For Zn3SeS2 (P3m1), we search for the biaxial strain in the (11-20) plane that brings the in-plane stress to 2.777 GPa, within 0.300 GPa. Each run uses Stillinger-Weber in LAMMPS. Only the settings -2.4, -1.2, +1.2 and +2.4 % are available for a run, and the search stays within them.

We start at -1.2 % and obtain -1.702 GPa. At this point the value is too low. The next run uses +1.2 %, because more stretching needs more tensile stress, and it gives 1.450 GPa. From a straight line through the last two points, the target lies at about +2.2 %. The nearest setting, +2.4 %, gives 2.829 GPa. The search ends here, since the result matches 2.777 GPa within the tolerance.